### Pressure as a handle on the band gap of RuO4 (C2/c)

At which pressure does the band gap of RuO4 (C2/c) reach 2.570 eV, to within 0.020 eV? We answer this with r2SCAN+D3(BJ) calculations in VASP. We can run the calculations at 0, 1.5, 3 and 6 GPa, and at no other settings.

We start at 6 GPa and obtain 2.266 eV. Since the first run already used a setting at the edge of the range and gave too low a value, only one direction is left. The run with 1.5 GPa gives 2.471 eV. A straight line through the two latest results hits the target at about -0.7 GPa. The closest setting is 0 GPa, with a result of 2.581 eV. This meets the target of 2.570 eV within the tolerance, so no further runs are needed. In total the search took three runs.

The runs described above are listed here in the sequence in which they were done.

```
pressure (GPa)  band gap (eV)
6                       2.266
1.5                     2.471
0                       2.581
```